### Tuning the band gap of Zn2SiGeN4 (Pc) by biaxial strain in the (010) plane

For Zn2SiGeN4 (Pc), the biaxial strain in the (010) plane is sought that gives a band gap of 2.53 eV to within 0.03 eV. Each setting is evaluated with PBEsol in GPAW 26.7.0. Runs can be carried out at -3, -1.5, 0, +1.5 and +3 %, and at no other settings.

At 0 %, the initial calculation yields 2.69 eV. The value is too high. Since one run alone does not indicate the direction, a second calculation follows at -3 %, yielding 2.90 eV. The last step went the wrong way, so the next run is made on the other side, at +1.5 %. The result is 2.52 eV. With this value inside the tolerance, no further runs are needed.